### Control of the pressure to set the volume per atom of Si5Ge (I-4m2)

The target is a volume per atom of 19.91 Å³ ± 0.04 Å³ for Si5Ge (I-4m2). The pressure is varied and each setting is evaluated with TPSS in VASP 6.6.1. Calculations are available only at the following settings: 0, 1, 2 and 4 GPa.

Starting at 0 GPa, the calculation returns 20.75 Å³. The result so far is too high. Given that pressure lowers the volume per atom, 2 GPa is chosen next and yields 20.30 Å³.

A straight line through the last two runs reaches the target at about 3.7 GPa. The nearest available setting, 4 GPa, gives 19.90 Å³. This agrees with the target within the tolerance. The search ends after three runs.